Among 9 crystals that contain zirconium, we look for a maximum zone-centre phonon frequency without LO shift of 663.58 cm⁻¹. Anything within 10.00 cm⁻¹ will do. The maximum zone-centre phonon frequency without LO shift comes from r2SCAN calculations in the unnamed plane-wave code, done for one candidate after another. We already know the mean nearest-neighbour distance of every candidate from earlier calculations. Here they are.

| candidate | structure | mean nearest-neighbour distance (Å) |
|---|---|---|
| ZrNb2RuN4 | P-6m2 | 2.20 |
| ZrHfO4 | P-4m2 | 2.07 |
| Ba2ZrTiO6 | P4mm | 2.14 |
| Zr2HfTaN4 | P-6m2 | 2.24 |
| ZrSn3C4 | P-43m | 2.19 |
| ZrH2 | I4/mmm | 2.08 |
| ZrHfGe2O8 | Cm | 1.86 |
| ZrHfAsC | P4/mmm | 2.55 |
| ZrHfSi2O8 | Cm | 1.77 |

For crystals that contain zirconium, past results show a trend. When the mean nearest-neighbour distance is larger, the maximum zone-centre phonon frequency without LO shift is mostly lower. We let this guide the search. We begin with ZrH2. Its calculated maximum zone-centre phonon frequency without LO shift is 1328.87 cm⁻¹. Too high, so the next pick has a larger mean nearest-neighbour distance. That is ZrHfAsC, at 2.55 Å, and it comes out at 376.32 cm⁻¹. With the result below the target, the search moved to Zr2HfTaN4, whose mean nearest-neighbour distance is smaller at 2.24 Å, and obtained 653.80 cm⁻¹. That is our crystal. In total we made three runs.